## Selecting from strontium-doped crystals by change in volume per atom

Which of 12 strontium-doped crystals has a change in volume per atom of 4.658 %, within 0.200 %? To find out, we calculate the change in volume per atom of one candidate after another with MACE-MPA-0 in MACE 0.3.16. The following table lists the distance to the site's neighbours of each candidate, taken from earlier calculations.

```
candidate	crystal structure	defect	mean distance to neighbours (Å)
LaNbO4	I4_1/a	Sr-doped, cell of 24 atoms	2.61
BaSnO3	cubic perovskite	Sr-doped, cell of 40 atoms	2.92
LuPO4	I4_1/amd	Sr-doped, cell of 36 atoms	2.45
Ba2LaNbO6	C2/m	Sr-doped, cell of 40 atoms	2.46
CaCuO2	P4/mmm	Sr-doped, cell of 32 atoms	2.60
YScInN3	P3m1	Sr-doped, cell of 24 atoms	2.49
Sc2AlInN4	C2/m	Sr-doped, cell of 32 atoms	2.43
LuTaO4	C2/c	Sr-doped, cell of 24 atoms	2.50
Ba2ScNbO6	Fm-3m	Sr-doped, cell of 40 atoms	2.35
LaPd2Ge2	I4/mmm	Sr-doped, cell of 25 atoms	3.38
LaYScAlO6	R3	Sr-doped, cell of 40 atoms	2.46
Th3Y	Cu3Au type	Sr-doped, cell of 32 atoms	3.65
```

Earlier results for strontium-doped crystals show that those with a larger distance to the site's neighbours mostly have a smaller change in volume per atom. This guides the choice of the next candidate.

The search begins with Sr-doped LuPO4. Its calculated change in volume per atom is 4.890 %.

That is above the target, so we choose Sr-doped LuTaO4, whose distance to the site's neighbours of 2.50 Å is larger. It gives 4.583 %.

It matches the target of 4.658 % within the tolerance, and the search stops after two runs.